Tuning the density of Si3N4 (P6_3/m) by biaxial strain in the (0001) plane

The aim is to find the biaxial strain in the (0001) plane that gives Si3N4 (P6_3/m) a density of 3.23 g/cm³, to within 0.01 g/cm³. Runs with non-SCC DFTB in DFTB+ settle the question. Runs are available only at the following settings: -2.4, -1.2, 0, +1.2 and +2.4 %.

A first run at 0 % yields 3.18 g/cm³. The value so far is too low. Since stretching a crystal usually lowers its density, the next setting to try is −2.4 %, and it gives 3.29 g/cm³. Drawing a straight line through the last two results puts the target near −1.1 %. The closest setting on offer is −1.2 %, and it gives 3.23 g/cm³. That falls within the tolerance, which completes the search in three runs.